The search here runs through 12 crystals that contain oxygen, looking for a band gap of 5.301 eV within 0.200 eV. Each candidate is calculated in turn with GLLB-SC, using GPAW. The structures themselves come from an earlier relaxation with PBEsol. Already on hand for all candidates is the mean atomic mass, given below.

| candidate | mean atomic mass (u) |
|---|---|
| SiO2 (P4_32_12) | 20.03 |
| Al2SiGeO7 (Cm) | 24.24 |
| Zr3HfO8 (P-4m2) | 48.35 |
| ZrPbSeO2 (P4/mmm) | 81.88 |
| BaSrZrHfO6 (Pmmm) | 59.07 |
| In2SiGeO7 (Cm) | 40.21 |
| LiNbO2 (P6_3/mmc) | 32.96 |
| NaAgO (I4/mmm) | 48.95 |
| WSnO5 (I4mm) | 54.65 |
| Si3GeO8 (P321) | 23.74 |
| CdTiO3 (R-3) | 41.65 |
| Ba2ZrPbO6 (P4/mmm) | 66.91 |

For crystals that contain oxygen, earlier calculations suggest that the band gap is mostly smaller when the mean atomic mass is higher. The choice of candidates follows that trend.

A calculation for Ba2ZrPbO6 opens the search and yields 1.471 eV. To bring the value up, a crystal with a lower mean atomic mass is chosen: CdTiO3, at 41.65 u. It gives 5.240 eV. This is the crystal the search was looking for, found after two runs.